### Selection from crystals that contain rhenium by density of states near the Fermi level

This search looked among 11 crystals that contain rhenium for one with a density of states near the Fermi level of 0.448 states/eV per atom, within 0.020 states/eV per atom, calculating one candidate after another with PBEsol in VASP 6.6.1.

Earlier calculations had already given the mean nearest-neighbour distance of every candidate. These values are listed below.

| candidate | structure | mean nearest-neighbour distance (Å) |
|---|---|---|
| ErPt4Re | F-43m | 2.75 |
| NbRe3 | P4/mmm | 2.70 |
| AlRe3 | Cmcm | 2.61 |
| Cd2ReC2 | Imm2 | 2.14 |
| Ga2NiPt4Re | R-3m | 2.56 |
| Re6GePbC2 | P4/mmm | 2.22 |
| Re3P2S3 | P-62m | 2.35 |
| Ba2TiReO6 | Fm-3m | 2.16 |
| CsRe2P2 | I4/mmm | 2.65 |
| ReW3 | P4_2/mmc | 2.57 |
| ZnRe | CsCl type | 2.60 |

Earlier results for crystals that contain rhenium showed that those with a larger mean nearest-neighbour distance mostly had a higher density of states near the Fermi level. This guided the choice of candidates. Re3P2S3 came first and gave a density of states near the Fermi level of 0.704 states/eV per atom. Being too high, the result pointed to a smaller mean nearest-neighbour distance. Ba2TiReO6 (2.16 Å) was calculated next and gave 0.448 states/eV per atom. This crystal met the target within the tolerance, so the search ended here.